# Target density among crystals of space group P4/mmm

Among 14 crystals of space group P4/mmm, I search for a density of 4.511 g/cm³ within 0.500 g/cm³, using r2SCAN+rVV10 in VASP for one candidate after another. I already have the mean atomic mass for every candidate, as listed here.

\begin{tabular}{lr}
\hline
candidate & mean atomic mass (u) \\
\hline
CuIr & 127.88 \\
AlGaIr2 & 120.29 \\
SrCaZr2O6 & 40.61 \\
AgBiTe2 & 143.01 \\
Sn2SeS & 87.11 \\
LiInO & 45.92 \\
ScAlAs2 & 55.45 \\
Pb2SeS & 131.36 \\
InNiAu2 & 141.86 \\
SrZr2PbO6 & 57.33 \\
Ge2SeS & 64.07 \\
Al2PN & 24.74 \\
Sr2HfRuO6 & 55.08 \\
Rb2CaH2Cl2 & 40.56 \\
\hline
\end{tabular}

Earlier results for crystals of space group P4/mmm show that those with a higher mean atomic mass mostly have a higher density. I used this to choose among the candidates. I start with Al2PN, whose density comes out at 3.332 g/cm³. Too low, so next comes Rb2CaH2Cl2 with a higher mean atomic mass of 40.56 u, giving 2.370 g/cm³. Contrary to the rule of thumb, Rb2CaH2Cl2 took the value further from the target. The mean atomic mass clearly does not decide everything, and I go on. To bring the value up, I pick SrZr2PbO6, with a higher mean atomic mass (57.33 u), and get 6.681 g/cm³. A linear estimate gives a mean atomic mass of about 48.89 u. The nearest remaining candidate is LiInO with 45.92 u, and its result is 5.798 g/cm³. From a straight line through the last two points, the target should lie at a mean atomic mass of about 29.29 u. Among the remaining crystals, SrCaZr2O6 at 40.61 u is closest. It gives 4.810 g/cm³. With this result, the search is complete. This is the crystal I was after.